**Finding the share of La replaced by Y at which KLaTe2 (R-3m) reaches a wanted lattice parameter a**

This search targets a lattice parameter a of 4.486 Å (within 0.010 Å) for KLaTe2 (R-3m), varying the share of La replaced by Y. All runs use PBEsol in Quantum ESPRESSO 7.5. Runs can be performed at 0, 33.3, 66.7 and 100 %, but not at any intermediate setting.

We start at 100 %, which gives 4.413 Å. Our first choice was an extreme setting, and its result was too low. All remaining candidates therefore lie on one side, and 66.7 % comes next, with a result of 4.489 Å. That result meets the target of 4.486 Å within the tolerance, and we stop after two runs. Interpolated between the runs, 4.486 Å is reached at roughly 68.0 %.